Minimum direct gap among crystals that contain germanium

Which of these 11 crystals that contain germanium reaches a minimum direct gap of 1.788 eV? A miss of up to 0.100 eV is allowed. We compute the minimum direct gap of one candidate after another, using PBEsol in the unnamed plane-wave code.

Earlier calculations give the mean nearest-neighbour distance of each candidate. They are listed below.

| candidate | mean nearest-neighbour distance (Å) |
|---|---|
| GeSn3O8 (P312) | 1.8527 |
| Ti2GePbO6 (P4/mmm) | 2.0862 |
| GeC7 (P-43m) | 1.6435 |
| Zr2TiGeO8 (Cmm2) | 1.9502 |
| Si4GeSnN8 (Pm) | 1.7603 |
| Hf3GeO8 (P312) | 1.8537 |
| MgGeO3 (R-3) | 1.9029 |
| GeSnO2 (P4mm) | 2.1146 |
| Ca4GeN4 (P2_1/c) | 2.1086 |
| Sc2GeSnO7 (Cm) | 1.8782 |
| ZnGePbSe4 (I-4) | 2.4756 |

For crystals that contain germanium, earlier results link mean nearest-neighbour distance and minimum direct gap. Where the mean nearest-neighbour distance is larger, the minimum direct gap is mostly smaller. That steers the search.

First up is Hf3GeO8, with a result of 4.628 eV. That is too high. So we pick a crystal with a larger mean nearest-neighbour distance: ZnGePbSe4, whose mean nearest-neighbour distance is 2.4756 Å. It gives 1.059 eV. The value falls short. We choose GeSnO2 next, since its mean nearest-neighbour distance, 2.1146 Å, is smaller. It gives 1.717 eV. That is the crystal we wanted. It took three runs.